The question addressed is which of 12 crystals of space group P-6m2 that contain sulfur has an effective hole mass of 0.24 mₑ, within 0.01 mₑ. The effective hole mass is calculated one candidate at a time with PBE in VASP 6.6.1. Values of band gap from earlier calculations are given below for each candidate.

| candidate | band gap (eV) |
|---|---|
| Lu2ZrS2N2 | 0.94 |
| BaLa3Sb3S | 0.56 |
| Y2Se2S | 0.91 |
| Y2ZrS2N2 | 0.84 |
| Lu2Se2S | 1.04 |
| NaLiS2 | 1.17 |
| Y2Te2S | 0.77 |
| Y2BeP2S | 1.01 |
| La2Se2S | 1.29 |
| BaLa3P3S | 0.87 |
| Mg3Se2S | 1.77 |
| BaLa3As3S | 0.81 |

In choosing candidates, use is made of earlier results for crystals of space group P-6m2 that contain sulfur, in which a larger effective hole mass was mostly found where the band gap was larger.

A first calculation was made for BaLa3P3S, giving 0.43 mₑ. Since the result was too high, Y2Te2S was chosen next for its smaller band gap of 0.77 eV. A value of 0.24 mₑ was obtained. The result matches the target, 0.24 mₑ, and this crystal is accepted. The search is completed after two runs.